**On the strain along [11-20] under uniaxial stress required for a chosen transverse strain in CdO (wurtzite)**

For CdO (wurtzite), the transverse strain is to be brought to -0.486 %, within 0.100 %, by varying the strain along [11-20] under uniaxial stress. Calculations with AM05 in SIESTA 5.4.2 supply the values. No setting other than -2, -1, +1 and +2 % is available for a run.

The first run, at +2 %, gives -1.024 %.

So far the result is too low. It is known that a crystal that is stretched in one direction usually shrinks across it. The search therefore moves to -1 %, which gives 0.476 %.

A straight line through the last two runs reaches the target at about +0.9 %. The nearest available setting is +1 %, which gives -0.521 %.

The target was -0.486 %. This result is within the tolerance, so no further run is needed.